The shortest interatomic distance of Sn (diamond) is to be brought to 2.816 Å, within 0.006 Å, by choosing the biaxial strain in the plane normal to [110]. Each run is a PBE calculation in the unnamed code. Only -4.41, -2.05, 0, +0.2, +0.92, +1.04 and +4.93 % may be used as settings for the runs.

Starting at 0 %, the calculation gives 2.882 Å. So far the result is too high, and stretching a crystal usually moves its atoms apart. This points to -2.05 %, where we obtain 2.846 Å. Linearly, the target would lie at about -3.76 %. The closest setting available is -4.41 %. It gives 2.813 Å. That lies within the tolerance, and the search is complete after three runs.

All the runs mentioned so far are given in the table below, in the order of calculation.

| strain (%) | shortest distance (Å) |
|---|---|
| 0 | 2.882 |
| -2.05 | 2.846 |
| -4.41 | 2.813 |